Looking through crystals of space group P1 that contain sulfur for a given effective electron mass

The question is which of 11 crystals of space group P1 that contain sulfur has an effective electron mass of 0.62 mₑ, within 0.05 mₑ. The effective electron mass is calculated for one candidate at a time with r2SCAN in GPAW.

Earlier calculations already give the band gap for every candidate. These values are collected in the following table.

| candidate | band gap (eV) |
|---|---|
| Ge2SnS5O | 2.02 |
| NaAg3Ge2S6 | 1.34 |
| Li4SiGeS6 | 3.02 |
| Ge2SnS2O4 | 2.24 |
| Rb4B4Se9S3 | 2.00 |
| AlGaIn2S6 | 1.97 |
| Na3AgGe2S6 | 1.93 |
| In2CdSe3S | 1.53 |
| Zn3Cd2HgS6 | 1.67 |
| Na6B2Se5S | 2.51 |
| Rb4B4Se5S7 | 2.25 |

For crystals of space group P1 that contain sulfur, earlier results suggest that a larger band gap mostly goes with a larger effective electron mass, and the choice of candidates follows this.

The calculation for Ge2SnS2O4, the first candidate, gives 0.36 mₑ. Since the value is too low, a larger band gap is needed. Na6B2Se5S has 2.51 eV and gives 1.44 mₑ. A straight line through the last two results puts the target at a band gap of about 2.31 eV. Of those left, Rb4B4Se5S7 comes nearest (2.25 eV). It gives 1.31 mₑ. Summary after three runs: the search found no crystal. With 0.62 mₑ as the target, the search rule and the results in hand place the wanted band gap between 2.24 eV and 2.25 eV, and no remaining candidate has a value there. The closest result was 0.36 mₑ, for Ge2SnS2O4.